**Finding the share of Si replaced by Ge that gives Si4SnC5 (I-4m2) the wanted mean nearest-neighbour distance**

The question here is at which share of Si replaced by Ge the mean nearest-neighbour distance of Si4SnC5 (I-4m2) reaches 1.983 Å, within 0.004 Å. Calculations with r2SCAN in VASP are used to answer it. Only the settings 0, 25, 62.5, 87.5 and 100 % can be used for the calculations.

At 0 %, the first calculation gives 1.923 Å. The starting setting sat at the edge of what is available, and the value it produced is too low. That leaves only settings on one side. Running 62.5 % next gives 1.964 Å. The straight line through the last two points crosses the target at about 91 %. Running at 87.5 %, the closest available setting, gives 1.983 Å. The value falls within the tolerance of the target, which completes the search in three runs.

All of the runs described above appear in the table below, listed in order of execution.

| share replaced (%) | mean nearest-neighbour distance (Å) |
|---|---|
| 0 | 1.923 |
| 62.5 | 1.964 |
| 87.5 | 1.983 |